To find where the volume per atom of SiC (R3m) equals 10.573 Å³ within 0.008 Å³, we vary the strain along [1-100] under uniaxial stress and calculate each setting with PBE in the unnamed code. We compute this quantity only at -1, -0.5, 0, +0.5 and +1 %.

The search begins at 0 %, which yields 10.499 Å³. The value so far is too low. Since stretching a crystal usually gives it more volume, the next run uses +0.5 %, which gives 10.536 Å³. A linear estimate from the last two runs puts the target near +1.00 %, so we run at +1 %, the closest available setting, and obtain 10.574 Å³. With this value inside the tolerance around the target of 10.573 Å³, the search concludes.

We summarize all of these runs below, in the order in which they were made.

| strain (%) | volume per atom (Å³) |
|---|---|
| 0 | 10.499 |
| 0.5 | 10.536 |
| 1 | 10.574 |